Problem: at which biaxial strain in the (0001) plane does the strain normal to the plane of Hf2Se3S (P3m1) reach 0.383 %, within 0.080 %? We answer this with PBE+D3(BJ) calculations in GPAW 26.7.0. Calculations are available only at the following settings: -2, -1, +1 and +2 %.

At +1 %, the first result is −0.412 %.

The value so far is too low. Because a crystal that is stretched in a plane usually gets thinner across it, the next setting should lie on the side this indicates, so we try −2 %. It gives 0.791 %.

The linear estimate from the last two runs is about −1.0 %. Taking the nearest setting, −1 %, we find 0.386 %.

We have reached the target of 0.383 % within the tolerance, so we stop.